The question for LiTaO3 (R3c) is at which strain along [11-20] under uniaxial stress its density reaches 7.575 g/cm³, within 0.009 g/cm³. We answer it with PET-MAD-S 1.6 calculations in UPET. It is worth keeping in mind that the runs are limited to a fixed set of settings, namely -2, -1, 0, +1 and +2 %.

We start at 0 % and obtain 7.481 g/cm³. As stretching a crystal usually lowers its density, and the present value is too low, the search moves towards -2 %. With this setting we obtain 7.572 g/cm³. This agrees with the target within the tolerance, which concludes the search.